The biaxial strain in the (11-20) plane is varied until the volume per atom of CoNiPt (P3m1) equals 13.039 Å³ to within 0.040 Å³. Each run is a calculation with PET-OMat-S in UPET 0.3.1. Calculations are available only at the following settings: -1.5, 0, +1.5 and +3 %.

The first run, at +3 %, gives 13.302 Å³. With the value too high, the relation that stretching a crystal usually gives it more volume determines the side on which to continue. The run at 0 % returns 12.764 Å³. From the last two points, a linear estimate puts the target at roughly +1.5 %. Using +1.5 %, the nearest available setting, the calculation gives 13.022 Å³. The result matches the target within the tolerance, and the workflow stops after three runs.